It is to be determined which of 8 crystals of space group Pm reaches an effective hole mass of 0.20 mₑ, with a tolerance of 0.03 mₑ. The calculations are run one candidate at a time in GPAW, with PBE+D3(BJ). Prior to these calculations, the structures were relaxed with PBEsol. Values of band gap, known for each candidate from previous calculations, are summarised in the following table.

| candidate | band gap (eV) |
|---|---|
| In4TeSeS2 | 0.53 |
| AlGaIn2SeS3 | 1.21 |
| Ag6AsPS8 | 0.56 |
| AlGaIn6P8 | 0.84 |
| Al2Ga2SbAsP2 | 0.36 |
| Ga2In2SeS3 | 1.15 |
| CdGeH2O4 | 1.33 |
| Al2In2SbAsP2 | 0.42 |

Among crystals of space group Pm, a larger band gap has mostly been found together with a larger effective hole mass in earlier results. The choice of the next candidate was guided by this.

First, Ga2In2SeS3 is tried, giving 0.55 mₑ. With the result above the target, AlGaIn6P8 is calculated next, as its band gap of 0.84 eV is smaller. This yields 0.21 mₑ. This crystal is therefore the one that was sought, and the search ends after two runs.